The target is a Young's modulus of 90 GPa, with a tolerance of 7 GPa, and the candidates are 13 crystals that contain phosphorus. Their Young's modulus is calculated individually with PET-OMat-S in UPET. Earlier calculations provide the mean nearest-neighbour distance for all candidates. These values are collected below.

```json
[
  {"candidate": "TaReMoP3", "structure": "Amm2", "mean nearest-neighbour distance (Å)": 2.470},
  {"candidate": "Ga5Sb4P", "structure": "R3m", "mean nearest-neighbour distance (Å)": 2.593},
  {"candidate": "Al2Ga2SbAsP2", "structure": "C2", "mean nearest-neighbour distance (Å)": 2.437},
  {"candidate": "AlGaIn2P4", "structure": "P3m1", "mean nearest-neighbour distance (Å)": 2.449},
  {"candidate": "CdPbP2", "structure": "I-42d", "mean nearest-neighbour distance (Å)": 2.612},
  {"candidate": "Ga2AsP", "structure": "R3m", "mean nearest-neighbour distance (Å)": 2.411},
  {"candidate": "Al3AsP2", "structure": "Cmc2_1", "mean nearest-neighbour distance (Å)": 2.399},
  {"candidate": "ZnSnAsP", "structure": "Pmm2", "mean nearest-neighbour distance (Å)": 2.470},
  {"candidate": "In5SbAs3P", "structure": "R3m", "mean nearest-neighbour distance (Å)": 2.670},
  {"candidate": "ZnSiAsP", "structure": "Cc", "mean nearest-neighbour distance (Å)": 2.329},
  {"candidate": "Mn2CoNiP2", "structure": "P2_1/m", "mean nearest-neighbour distance (Å)": 2.247},
  {"candidate": "Al4InAs2P3", "structure": "R3m", "mean nearest-neighbour distance (Å)": 2.417},
  {"candidate": "Al3Ga2Sb4P", "structure": "R3m", "mean nearest-neighbour distance (Å)": 2.593}
]
```

For crystals that contain phosphorus, previous calculations indicate that the Young's modulus is mostly lower where the mean nearest-neighbour distance is larger. The candidates are selected on this basis.

For ZnSiAsP, the first candidate, the calculation gives 120 GPa.

The value lies above the target. Choosing a larger mean nearest-neighbour distance, the next candidate is Al3AsP2 at 2.399 Å, giving 111 GPa.

Being above the target, the result points to a crystal with a larger mean nearest-neighbour distance. For Al2Ga2SbAsP2, with 2.437 Å, the calculation gives 99 GPa.

Too high a result calls for a larger mean nearest-neighbour distance. The candidate AlGaIn2P4, at 2.449 Å, gives 94 GPa.

With this result the search among the crystals is complete, after four runs.